The task is to find, among 9 crystals of three elements, a crystal whose effective electron mass is 0.379 mₑ within 0.010 mₑ. Each candidate is calculated in turn with revPBE+D3(BJ), using Quantum ESPRESSO. Before these calculations, all structures were relaxed with a different method, PBE.

Earlier calculations give the band gap of each candidate:

| candidate | structure | band gap (eV) |
|---|---|---|
| CsSrCl3 | P1 | 5.270 |
| MgIn2O4 | spinel | 1.983 |
| Al3Sb2As | P3m1 | 0.397 |
| ZnCd3Se4 | Cm | 0.707 |
| Al2AsP | P2_13 | 0.725 |
| GaInP2 | P-4m2 | 0.902 |
| CsSrI3 | P1 | 3.899 |
| CsSrBr3 | P1 | 4.447 |
| GaBP2 | P-4m2 | 0.372 |

Earlier results for crystals of three elements show that those with a larger band gap mostly have a larger effective electron mass. This guides the choice of the next candidate.

The first candidate is Al3Sb2As, with an effective electron mass of 0.090 mₑ.

The value falls short of the target. A crystal with a larger band gap is next, CsSrI3 with 3.899 eV, and it gives 0.347 mₑ.

From a straight line through the two latest results, the target lies at a band gap of roughly 4.335 eV. We take CsSrBr3, with 4.447 eV, and obtain 0.381 mₑ.

This crystal is the one sought, and the search ends.